Searching among crystals of space group Cm that contain phosphorus for a chosen formation energy

Here we search among 11 crystals of space group Cm that contain phosphorus for a crystal with a formation energy of -0.482 eV/atom, give or take 0.010 eV/atom. Each candidate is calculated separately with WC in SIESTA.

The table below lists the volume per atom of all candidates, taken from calculations done earlier.

<table>
<tr><th>candidate</th><th>volume per atom (Å³)</th></tr>
<tr><td>Al3Ga3AsP5</td><td>21.013</td></tr>
<tr><td>AlGa3P2N2</td><td>15.772</td></tr>
<tr><td>AlGa3As3P</td><td>22.579</td></tr>
<tr><td>GaIn5SbAs4P</td><td>28.244</td></tr>
<tr><td>Ga5InSb3AsP2</td><td>25.944</td></tr>
<tr><td>Al5InAs5P</td><td>23.663</td></tr>
<tr><td>Ga4P3F3</td><td>17.175</td></tr>
<tr><td>Al3Ga2InAs5P</td><td>23.652</td></tr>
<tr><td>GaAlP2</td><td>20.605</td></tr>
<tr><td>Ga5InAs5P</td><td>23.635</td></tr>
<tr><td>AlGa3Sb3P</td><td>26.905</td></tr>
</table>

Earlier work on crystals of space group Cm that contain phosphorus shows a trend that helps here, since a larger volume per atom tends to come with a higher formation energy. Following this trend, we can pick the next candidate more sensibly.

Our first choice is GaIn5SbAs4P. Its formation energy turns out to be -0.170 eV/atom. This is too high, so we next try a crystal with a smaller volume per atom: Al3Ga2InAs5P, whose volume per atom is 23.652 Å³. It gives -0.382 eV/atom. From a linear estimate based on the last two results, the target lies at a volume per atom of about 21.486 Å³. Among those left, Al3Ga3AsP5 is nearest (21.013 Å³) and gives -0.481 eV/atom. Since this result falls within the tolerance, we have found the crystal that matches -0.482 eV/atom, after three runs.